The question is which share of Se replaced by S brings the maximum zone-centre vibration frequency of GeSnTeSe (R3m) to 187 cm⁻¹, within 1 cm⁻¹. Calculations with PBEsol in the unnamed plane-wave code answer it. The set of possible settings is limited to 0, 33.3, 66.7 and 100 %.

Starting at 66.7 % yields 190 cm⁻¹.
Too high. A probe at 0 % is needed to find the direction. It yields 165 cm⁻¹.
One result is above the target, the other below: at 0 % and 66.7 %. The next run, at 33.3 %, lies between them. It yields 186 cm⁻¹.
This matches the target within the tolerance. The search ends here.
By interpolation, the setting for exactly 187 cm⁻¹ is about 41.6 %.